## Using biaxial strain in the (001) plane to steer Li5PS4Cl2 (Amm2) toward a chosen in-plane stress

The aim is to find the biaxial strain in the (001) plane at which Li5PS4Cl2 (Amm2) has an in-plane stress of 0.70 GPa, to within 0.07 GPa. The runs use r2SCAN in GPAW 26.7.0. Only the settings -1, -0.5, +0.5 and +1 % are available, so the search is limited to these values.

At +0.5 %, the first result is 0.35 GPa. The current value is too low. From physics, more stretching needs more tensile stress. That points us to +1 %, and the run gives 0.67 GPa. The result matches the target within the tolerance, so we stop here.